**Search over thickness of a film with (110) faces for a target density of states near the Fermi level of RuO2 (rutile)**

To find out which thickness of a film with (110) faces brought the density of states near the Fermi level of RuO2 (rutile) to 0.712 states/eV per atom (within 0.008 states/eV per atom), I did a series of calculations in the unnamed code with PBEsol. Runs were possible at 6.3, 9.5, 12.6 and 15.8 Å and at no other settings.

At 6.3 Å, the first result was 0.770 states/eV per atom. The result from the first run, made at an end setting, was too high. Because no setting existed past that end, the search could only continue in one direction, and 9.5 Å gave 0.710 states/eV per atom. That was within the tolerance of the target, so the search stopped there.